### Target electronic permittivity of BaS (rock salt): search over the strain along [001] under uniaxial stress

The electronic permittivity of BaS (rock salt) is to be brought to 5.033, within 0.004, by choosing the strain along [001] under uniaxial stress. Calculations use PBEsol in Quantum ESPRESSO. Only the settings -2, -1, 0, +1 and +2 % are available for calculation.

The first run, at 0 %, gives 5.003.

The result is below the target. A second run at +2 % is needed to find the direction. It gives 4.963.

The direction was wrong. The run at −2 % on the other side gives 5.046.

A straight line through the last two runs reaches the target at about −1.4 %. The nearest available setting is −1 %, which gives 5.024.

No available setting meets the target of 5.033 within the tolerance. The target falls between the results for −2 % and −1 %, which are adjacent settings. Of these two, −1 % comes closest, with 5.024. Linear interpolation places the target at about −1.4 %.

The runs described above are summarized below in the order in which they were performed.

```
strain (%)  electronic relative permittivity
0                                      5.003
2                                      4.963
−2                                     5.046
−1                                     5.024
```